### Selecting by maximum gap near the Fermi level among point defects in crystals that contain magnesium

The task is to identify, from 11 point defects in crystals that contain magnesium, a crystal whose maximum gap near the Fermi level equals 4.07 eV within 0.10 eV. I proceed candidate by candidate, calculating the maximum gap near the Fermi level with r2SCAN in VASP. From earlier calculations, the distance to the site's neighbours of each candidate is already known. I list these values in the following table.

```
candidate   crystal structure                      defect  mean distance to neighbours (Å)
MgO                 rock salt                     3.7% Ga                             2.18
MgZnGeO4                 Imma  Au-doped, cell of 28 atoms                             2.27
MgCdHgTe3                P3m1  Li-doped, cell of 24 atoms                             2.74
MgS                  wurtzite                    6.25% As                             2.60
Li2Mg2BiAs              P-4m2  In-doped, cell of 24 atoms                             3.11
SrMg2Sb2                P-3m1  Al-doped, cell of 30 atoms                             2.79
MgO2                     Pa-3   Y-doped, cell of 48 atoms                             2.24
MgSiO3                   C2/c  Au-doped, cell of 40 atoms                             2.30
Mg6ZnO7                  C2/m  Sb-doped, cell of 42 atoms                             2.34
MgZnCd2Se4               Amm2  Na-doped, cell of 32 atoms                             2.72
Mg7ZnO8                  P2/m                    6.25% Cl                             2.36
```

Among point defects in crystals that contain magnesium, a larger distance to the site's neighbours has mostly gone together with a smaller maximum gap near the Fermi level in earlier results, and I let this guide my choice.

1. The search starts with Au-doped MgSiO3. Its maximum gap near the Fermi level is 2.44 eV.
2. Since the value falls short of the target, the next candidate should have a smaller distance to the site's neighbours. I chose MgO with 3.7% Ga (2.18 Å) and obtained 4.06 eV.

I stop here, since this crystal meets the target of 4.07 eV.